The task is to find, among 12 crystals that contain scandium, one whose formation energy is -1.40 eV/atom to within 0.02 eV/atom. Each candidate is calculated separately with PET-OMAD-S+D3(BJ) in UPET. The following table gives the known mean atomic mass for each candidate.

| candidate | structure | mean atomic mass (u) |
|---|---|---|
| YScAl2N4 | P-42m | 30.5 |
| ScAlGa2N4 | Pm | 33.4 |
| ScAl5N6 | R32 | 22.0 |
| Y2ScInN4 | Cm | 49.2 |
| Sc5AlN6 | C2/m | 28.0 |
| Sc2Al3InN6 | P-3m1 | 30.8 |
| Sc5In3N8 | P3m1 | 42.6 |
| Sc2AlInN4 | C2/m | 36.0 |
| YSc2InN4 | I-4m2 | 43.7 |
| YSc2Al2N5 | Cm | 30.3 |
| ScSbSe3 | R3m | 80.7 |
| ScAl2N3 | Cm | 23.5 |

In crystals that contain scandium, as earlier results show, the formation energy is mostly higher where the mean atomic mass is higher. This points to which candidate to take. The search starts with ScAlGa2N4, which gives -1.15 eV/atom. The result is above the target. We therefore turn to a crystal with a lower mean atomic mass, namely ScAl5N6 (22.0 u), and obtain -1.54 eV/atom. From a straight line through the two latest results, we expect the target near a mean atomic mass of 26.1 u. The nearest remaining candidate is Sc5AlN6, with 28.0 u, which gives -2.06 eV/atom. For Sc5AlN6, the value went the wrong way, contrary to the rule of thumb. The mean atomic mass clearly does not decide everything, and we go on. Since the value is too low, we choose Sc2Al3InN6, whose mean atomic mass is higher, at 30.8 u. Its result is -1.40 eV/atom. The search is therefore complete after four runs, and this crystal is the answer.